This run series determines the biaxial strain in the (0001) plane at which the mean nearest-neighbour distance of Zn2SeS (P3m1) reaches 2.377 Å, within 0.003 Å. Each run is a PET-OMat-S calculation in UPET. Only the settings -4.5, -3, -1.5 and 0 % are available for runs.

A first calculation is made at 0 %. It returns 2.396 Å. The current value is too high. It is known that stretching a crystal usually moves its atoms apart. The search therefore moves to -1.5 %, which gives 2.384 Å. The linear estimate through the two latest points is -2.4 %. Rounded to an available setting, this is -3 %. The calculation there gives 2.371 Å. The target of 2.377 Å lies between the results for -3 % and -1.5 %. These two settings are neighbours in the available range. Neither result is within the tolerance. The closest is -3 %, with 2.371 Å. A straight line between the two results reaches the target at about -2.3 %.

The following table summarizes every run. Rows follow the order in which the runs were made.

| strain (%) | mean nearest-neighbour distance (Å) |
|---|---|
| 0 | 2.396 |
| -1.5 | 2.384 |
| -3 | 2.371 |